## Searching crystals of four elements for a given effective hole mass

The candidates are 10 crystals of four elements. The goal is an effective hole mass of 0.33 mₑ, within 0.06 mₑ. Each candidate is calculated separately with SCAN in VASP. The calculations start from structures that had already been relaxed with PBEsol.

Earlier calculations give the band gap for every candidate. They are listed below.

| candidate | structure | band gap (eV) |
|---|---|---|
| MnCdSeS | Cm | 0.9 |
| Ba2SrZr3O9 | Pmm2 | 3.8 |
| YSc2AlN4 | P1 | 0.8 |
| TiSnPb2O6 | P4mm | 2.1 |
| AlGaIn2S6 | P-6m2 | 0.8 |
| Hf2GeSnO8 | Cmmm | 2.5 |
| B7As2P3N2 | Imm2 | 0.3 |
| Al2GaIn2Sb5 | Cm | 0.5 |
| HfTiPb2O6 | R3m | 3.0 |
| Y2GaBN4 | P3m1 | 1.0 |

For crystals of four elements, earlier results show a trend. Where the band gap is larger, the effective hole mass is mostly larger. The choice of candidates follows this trend.

1. Candidate one is AlGaIn2S6. It yields 1.09 mₑ.
2. The target is lower than this result. The next choice is B7As2P3N2, whose band gap is smaller, at 0.3 eV. It gives 0.30 mₑ.

This crystal meets the tolerance. The search among candidates is complete.